**Finding a crystal with a chosen effective electron mass among crystals that contain indium**

Among 10 crystals that contain indium, one with an effective electron mass of 0.217 mₑ is sought. The tolerance is 0.020 mₑ. Calculations run one by one with VASP 6.6.1 and PBE. The band gap of every candidate is known from earlier calculations. It is listed below.

```
candidate,structure,band gap (eV)
ScAl2InN4,Pmm2,1.198
Al3InN4,Pm-3m,1.854
LuGaIn2O6,R3,2.007
InAlN2,Pmn2_1,0.982
ScInO3,R32,2.754
Li3InMo2As2O14,P-1,2.857
AlIn3P4,P-43m,1.066
Al2InSb3,P3m1,0.438
Al3InAg4Te8,C2,0.727
Sc3AlIn2N6,C2/m,1.592
```

Earlier results for crystals that contain indium show a trend. Those with a larger band gap mostly have a larger effective electron mass. This guides the choice of candidate.

1. The calculation for Sc3AlIn2N6 comes first. Its effective electron mass is 0.571 mₑ.
2. The target is lower. Hence AlIn3P4 is tried, whose band gap is smaller at 1.066 eV. Its value is 0.092 mₑ.
3. The last two results, joined by a straight line, suggest a band gap of about 1.203 eV. Among those left, ScAl2InN4 (1.198 eV) is closest, and it gives 0.207 mₑ.

With this result the search is complete after three runs. This crystal is the answer.